Target: density of PbTe (Cmcm) equal to 7.987 g/cm³, tolerance 0.003 g/cm³. Variable: share of Te replaced by Se. Method: r2SCAN. Program: GPAW. Runs are available only at the following settings: 0, 12.5, 50, 75 and 100 %.

The initial calculation at 50 % yields 7.920 g/cm³. Result too low. To establish the direction, the next run is at 0 %: 7.894 g/cm³. The opposite direction is required. At 75 %, the value is 7.978 g/cm³. Direction correct, step insufficient. Next run at 100 %: 7.986 g/cm³. This meets the target within the tolerance, which concludes the search.